This entry determines, by calculations with PBEsol in the unnamed code, the strain along [100] under uniaxial stress that brings the volume per atom of Ba2HfTiO6 (P4/mmm) to 13.417 Å³ within 0.010 Å³. Calculations are available at the following settings only: -1.6, -0.8, 0, +0.8 and +1.6 %.

The initial run is made at 0 % and gives 13.479 Å³.

The search has so far produced a value that is too high. Because stretching a crystal usually gives it more volume, it proceeds to -1.6 %, where the result is 13.360 Å³.

A linear estimate from the last two results places the target near -0.83 %. The closest setting that can be used is -0.8 %, which yields 13.418 Å³.

This falls within the tolerance of the target, so the search ends.